## A search among crystals that contain nitrogen for a given minimum direct gap

The search covers 9 crystals that contain nitrogen, with a minimum direct gap of 3.4 eV, within 0.1 eV, as the aim. One candidate at a time is calculated with LDA (VWN) in FLEUR. The geometries come from an earlier relaxation with PBEsol.

Already known for each candidate is the mean atomic mass, listed as follows.

```
candidate  structure  mean atomic mass (u)
InAlN2          P3m1                    42
AlBN2           R-3m                    16
YScGaN3         Imm2                    41
ScAl2GaN4      P-42m                    28
Sc2AlN3         Immm                    26
Y2ScInN4         R3m                    49
AlN        NiAs type                    20
ScAl5N6         C2/m                    22
Al2PN         Pmn2_1                    25
```

Earlier results for crystals that contain nitrogen show that those with a higher mean atomic mass mostly have a smaller minimum direct gap. The choice of candidate follows this rule.

1. The first candidate is Sc2AlN3, with a minimum direct gap of 1.5 eV.
2. Since the result is too low, AlBN2 is taken next, with its lower mean atomic mass of 16 u. It gives 3.4 eV.

This crystal matches the target, and the search ends here.